Using PET-OMat-S as run in UPET 0.3.1, calculations are performed for SiPbO3 (cubic perovskite) at several values of the biaxial strain in the (001) plane until its volume per atom lies within 0.020 Å³ of 10.188 Å³. Runs can be carried out only at -4.5, -3, -1.5 and 0 %, so the answer has to be found among these settings.

At 0 %, the first run gives a value of 10.511 Å³.

Stretching a crystal usually gives it more volume, as is known from physics. With the current value too high, this fixes the side on which the next setting lies, and -3 % was therefore run. Its result was 10.286 Å³.

By a linear estimate from the two most recent runs, the target lies at about -4.3 %. The calculation at the nearest available setting, -4.5 %, gives 10.198 Å³.

With this result the target of 10.188 Å³ is met within the tolerance, and the search ends.

Each of the runs mentioned above is listed in the table that follows, in the order of calculation.

| strain (%) | volume per atom (Å³) |
|---|---|
| 0 | 10.511 |
| -3 | 10.286 |
| -4.5 | 10.198 |